### Finding the strain along [100] under uniaxial stress at which P2Se3 (P2_1/c) reaches a given density

For P2Se3 (P2_1/c), the density depends on the strain along [100] under uniaxial stress. Using PBE+D3(BJ) in GPAW 26.7.0, we search for the strain along [100] under uniaxial stress that gives 3.99 g/cm³, within 0.01 g/cm³. Consider only -1.2, 0, +1.2 and +2.4 %, since runs at any other setting are not possible here.

At 0 %, the calculation yields 4.06 g/cm³.

The current result is too high. It is known that stretching a crystal usually lowers its density. The search therefore moves to +2.4 %, which gives 3.99 g/cm³.

The result is within the tolerance of the target value, so no further run is needed. The search took two runs.